Identification of a crystal with a target maximum atomic spin moment among crystals of space group R-3m that contain sulfur

A crystal with a maximum atomic spin moment of 4.26 μB, within 0.10 μB, was searched for among 10 crystals of space group R-3m that contain sulfur. To this end, the maximum atomic spin moment was computed with VASP, using PBE, for one candidate at a time. Below, the mean nearest-neighbour distance known from earlier calculations is tabulated for each of the candidates.

| candidate | mean nearest-neighbour distance (Å) |
|---|---|
| Mn3Co3S8 | 2.202 |
| Fe3Co3S8 | 2.163 |
| Eu2SeS | 2.963 |
| Mn2SO | 2.329 |
| Mn2SeS | 2.595 |
| CrAl3Cd2S8 | 2.450 |
| VSn3S8 | 2.490 |
| LiDyS2 | 2.733 |
| NaNdS2 | 2.863 |
| VS | 2.501 |

The choice of the next candidate was based on earlier results for crystals of space group R-3m that contain sulfur, according to which a larger mean nearest-neighbour distance is mostly accompanied by a larger maximum atomic spin moment. A value of 0.92 μB was obtained for the first candidate, VSn3S8. The result lay below the target. Accordingly, a candidate with a larger mean nearest-neighbour distance was selected, namely Eu2SeS (2.963 Å), which gave 6.58 μB. Fitting a straight line to the last two results pointed to a mean nearest-neighbour distance of about 2.769 Å. Next was LiDyS2, with 2.733 Å, the nearest available. Result: 4.75 μB. According to a linear estimate, the target corresponded to a mean nearest-neighbour distance of about 2.671 Å. The next candidate was Mn2SeS (2.595 Å), which gave 4.12 μB. The search did not yield the wanted crystal. According to the rule followed and the results collected, its mean nearest-neighbour distance should lie between 2.595 Å and 2.733 Å. No candidate that remains untried has a mean nearest-neighbour distance in this interval. The closest result was obtained for Mn2SeS, for which 4.12 μB was computed.